Which pressure gives TiSi2SnO8 (P3) a mean nearest-neighbour distance of 1.7008 Å, within 0.0005 Å? Calculations with PBEsol, carried out in ABINIT, settle this. Runs can be carried out at 0, 1.5, 3 and 4.5 GPa, and at no other setting.

At 1.5 GPa, the first calculation gives 1.6968 Å. Because pressure usually brings the atoms closer together, the search can respond to a value that is too low in a definite way. It continues with 0 GPa. That run gives 1.7006 Å. The target of 1.7008 Å is thus met within the tolerance. The search ends after two runs.